Here the search runs over 14 crystals that contain sulfur: the aim is a density of 5.715 g/cm³, within 0.200 g/cm³, and each candidate is calculated on its own with rev-vdW-DF2 in Quantum ESPRESSO.

What we do know beforehand is the mean atomic mass of every candidate, as follows.

```
candidate   structure  mean atomic mass (u)
ZrSO             P3m1                    46
Pb8Se5S3           Pm                   134
GaInGe2S5        P3m1                    54
GeSnPb2S4          Pm                    92
CuSnS2           P4mm                    62
PdGeS3           C2/m                    55
ReWTe2S2        P-6m2                   115
As2S3          P2_1/c                    49
Mo2Sn3S10        C2/m                    58
Ti2Sn2Se7S       P3m1                    77
P2S3           P2_1/c                    32
ZnPbSeS         P-6m2                    96
MoSnS4          P-6m2                    57
Re2Mo2Se7S       P3m1                    96
```

Among crystals that contain sulfur, a higher mean atomic mass has usually gone hand in hand with a higher density. That pattern steers the search. Beginning with Re2Mo2Se7S, we obtain a density of 8.024 g/cm³. The last result is too high. Going to a lower mean atomic mass means Mo2Sn3S10, with 58 u, and its result is 4.544 g/cm³. A linear estimate from the two latest results places the target at about 71 u in mean atomic mass. Ti2Sn2Se7S, at 77 u, is the closest remaining candidate, giving 5.313 g/cm³. From the last two results, the linear estimate is a mean atomic mass of about 87 u. GeSnPb2S4 comes nearest among those not yet tried, with 92 u, and gives 6.262 g/cm³. The search ends here without a match. Judging by the results so far and the rule that steered the search, the crystal we are after should have a mean atomic mass between 77 u and 92 u, yet none of the candidates still untried falls in that window. The nearest result came from Ti2Sn2Se7S, at 5.313 g/cm³.